Our aim was to identify, among 10 crystals of four elements, a crystal with an effective electron mass of 0.476 mₑ to within 0.030 mₑ. Each candidate's effective electron mass was calculated in turn with rev-vdW-DF2 in Quantum ESPRESSO. The table below lists the minimum direct gap of the candidates, taken from calculations carried out earlier.

| candidate | minimum direct gap (eV) |
|---|---|
| Na4SrTe2F2 (P4/mmm) | 0.65 |
| MoSiH4N2 (Amm2) | 1.72 |
| PtSnSe2S2 (Cm) | 1.00 |
| VPb3PO8 (R3m) | 3.19 |
| TaPb2SbO6 (Pmm2) | 1.15 |
| LaNbPb2O6 (Pmm2) | 1.99 |
| SnH4N2F2 (C2/m) | 3.07 |
| AlB3PN3 (Imm2) | 2.16 |
| PtSn2SeS5 (P3m1) | 1.18 |
| GeSnPCl (Pmn2_1) | 1.23 |

The selection was guided by the trend seen earlier for crystals of four elements, in which a larger minimum direct gap mostly comes with a larger effective electron mass.

We began with PtSn2SeS5 and obtained an effective electron mass of 0.381 mₑ. As that fell short of the target, MoSiH4N2 followed, a crystal with a larger minimum direct gap (1.72 eV), and it gave 1.652 mₑ. From a linear estimate based on the last two results we expected the target near a minimum direct gap of 1.22 eV, so we took GeSnPCl, the closest remaining candidate at 1.23 eV, and obtained 0.446 mₑ. The search therefore stopped with this crystal as the one being looked for.